TiSnPb2O6 (P4mm): setting the volume per atom by biaxial strain in the (001) plane

Calculations with PBE, run in Quantum ESPRESSO, are used to find the biaxial strain in the (001) plane at which TiSnPb2O6 (P4mm) has a volume per atom of 14.39 Å³ to within 0.05 Å³. No settings other than -4.5, -3, -1.5 and 0 % are available for calculation.

The search starts at 0 %, which gives 13.84 Å³. An extreme setting was tried first and gave too low a value. The remaining options all lie on one side, so -1.5 % comes next: 14.38 Å³. The result is close enough to the target, and no further runs are needed.